For SeC2S2N2 (Pnma), the aim is to find the pressure at which the band gap comes to 4.06 eV within 0.02 eV. Calculations with evGW0@PBEsol, carried out in VASP 6.6.1, settle the matter. The crystal structures used here had been relaxed beforehand with r2SCAN+D3(BJ). At our disposal are runs at the settings 0, 0.5, 1 and 1.5 GPa and at no others, and it is within this set that the answer has to be found.

The search opens with a run at 0 GPa, which gives 4.31 eV.
The search began at an end of the available settings, where the result proved too high. With every remaining option on the opposite side, the natural next step was 1 GPa, and it produced 4.05 eV.
This meets the target 4.06 eV within the tolerance, which concludes the search after two runs.